**Strain along [0001] under uniaxial stress needed for a chosen volume per atom in Ta3SiB2 (P-3m1)**

This search uses PET-OMat-S in UPET to find out at which strain along [0001] under uniaxial stress the volume per atom of Ta3SiB2 (P-3m1) comes to 13.850 Å³, within 0.005 Å³. For this, the options are 0, +0.8, +1.6 and +2.4 %, with nothing outside that list.

Run one is at +0.8 % and comes out at 13.787 Å³. The current value is too low. It is known that stretching a crystal usually gives it more volume, so +1.6 % is the sensible next setting. It gives 13.819 Å³.

The last two runs, joined by a straight line, suggest about +2.37 %. At +2.4 %, the nearest setting on offer, the result is 13.851 Å³. This is close enough to 13.850 Å³, and the search ends.

The table below lists every run described above, in the order in which it was made.

| strain (%) | volume per atom (Å³) |
|---|---|
| 0.8 | 13.787 |
| 1.6 | 13.819 |
| 2.4 | 13.851 |